For Ga2In2AsP3 (R3m), the minimum direct gap depends on the strain along [0001] under uniaxial stress. Runs with r2SCAN in VASP 6.6.1 find the strain along [0001] under uniaxial stress that gives 0.37 eV, within 0.01 eV. The choice of setting is limited to 0, +1, +2 and +3 %.

The first run, at +1 %, gives 0.54 eV. The result lies above the target. A second run at +2 % is needed to find the direction. It gives 0.47 eV. Drawing a straight line through the last two results points to about +3.4 %. The next run is at +3 %, the nearest possible. It gives 0.37 eV. The target 0.37 eV is met within the tolerance. The search ends here.